### Exercise: the strain along [100] under uniaxial stress that gives SnSiO4 (Cmmm) a chosen mean nearest-neighbour distance

Find the strain along [100] under uniaxial stress at which SnSiO4 (Cmmm) has a mean nearest-neighbour distance of 1.8334 Å, within 0.0010 Å. The runs use PBEsol in VASP 6.6.1. The available settings are limited to -1.6, -0.8, 0, +0.8 and +1.6 %.

A first run at 0 % yields 1.8393 Å. With the value too high and given that stretching a crystal usually moves its atoms apart, the search moves to -1.6 %. Result: 1.8287 Å. A linear estimate gives about -0.89 %. The nearest setting that can be run is -0.8 %. It gives 1.8338 Å. This lies within the tolerance, so the search ends after three runs.

The table below collects each run in turn, from first to last.

| strain (%) | mean nearest-neighbour distance (Å) |
|---|---|
| 0 | 1.8393 |
| -1.6 | 1.8287 |
| -0.8 | 1.8338 |